Locating the strain along [001] under uniaxial stress at which MgO (rock salt) attains a prescribed band gap

The question here is at which strain along [001] under uniaxial stress the band gap of MgO (rock salt) reaches 4.70 eV, within 0.01 eV, and calculations with PBEsol in VASP are used to answer it. The search is confined to the settings -1, 0, +1 and +2 %, since these are the only ones at which a run can be made.

A first calculation at 0 % yields 4.65 eV.
This is too low, and since a single run does not show which way to go, a second run is made at -1 %. It gives 4.69 eV.
With this value inside the tolerance, the search comes to an end.